Question: which of 9 films that contain copper has a work function of 4.757 eV, within 0.040 eV? The work function is calculated with PBEsol in Quantum ESPRESSO 7.5, one candidate at a time. Each candidate's mean nearest-neighbour distance, taken from earlier calculations:

| candidate | crystal structure | film | mean nearest-neighbour distance (Å) |
|---|---|---|---|
| CuPtSn2(11-20) | P-3m1 | 4.1 Å | 2.6279 |
| Cs2NbCuSe4(100) | Fddd | 4.3 Å | 2.6512 |
| Ta2AlCu(110) | Pmmm | 6.9 Å | 2.7342 |
| Cu4Pt(10-11) | R-3m | 6.8 Å | 2.4625 |
| TaCu(11-20) | R-3m | 5.5 Å | 2.5469 |
| LiCdCu2(10-10) | P6_3/mmc | 7.3 Å | 2.4633 |
| Al2CoCu(100) | Pmn2_1 | 6.2 Å | 2.4245 |
| NbCu(10-10) | NiAs type | 6.9 Å | 2.3589 |
| NiCuRu(010) | Imm2 | 9.0 Å | 2.4895 |

Since a larger mean nearest-neighbour distance has mostly meant a smaller work function for films that contain copper in earlier results, the next candidate is picked by its mean nearest-neighbour distance.

Starting with TaCu(11-20), the calculated work function is 3.744 eV. To go up, the next choice is NbCu(10-10), whose mean nearest-neighbour distance of 2.3589 Å is smaller. It gives 4.727 eV. This is the crystal that was wanted, and the search ends.